**Crystals that contain nickel: selection by volume per atom**

The search covers 17 crystals that contain nickel and seeks a volume per atom of 11.44 Å³, within 0.20 Å³. Each step is one PBEsol calculation in GPAW. For all candidates, the mean atomic mass is already available:

| candidate | structure | mean atomic mass (u) |
|---|---|---|
| Ni5PtSi3 | Amm2 | 64 |
| Ni3Cu2AuSn2 | Pm | 92 |
| Fe2Co3Ni3 | P-4m2 | 58 |
| CoNi3SiGe3 | Pm | 60 |
| MgNi4Ge | P-6m2 | 55 |
| LaNiO3 | R-3c | 49 |
| MnGaNiPt | F-43m | 95 |
| ZrHfNi6 | P-6m2 | 78 |
| AlFeNi3Pd3 | P-4m2 | 72 |
| NiCuPdSn | F-43m | 87 |
| YNi2B2C | I4/mmm | 40 |
| NiAu2Sn | F-43m | 143 |
| NbCoNiRu | Pmmm | 78 |
| NiSiBi2O6 | R3 | 60 |
| Ni2CuAg3 | Amm2 | 84 |
| NiCu2Pb | Heusler | 98 |
| Ti3Al4Ni2 | C222 | 41 |

Earlier results for crystals that contain nickel show that those with a higher mean atomic mass mostly have a larger volume per atom. This guides the choice. Starting with Fe2Co3Ni3, the calculation gives 10.66 Å³. Since the value is too low, the next candidate has a higher mean atomic mass: AlFeNi3Pd3, with 72 u. Result: 12.55 Å³. A linear estimate puts the target at a mean atomic mass of about 64 u. Ni5PtSi3, at 64 u, is the nearest remaining candidate and gives 11.53 Å³. This matches the target of 11.44 Å³, so this crystal is the one sought. The search ends after three runs.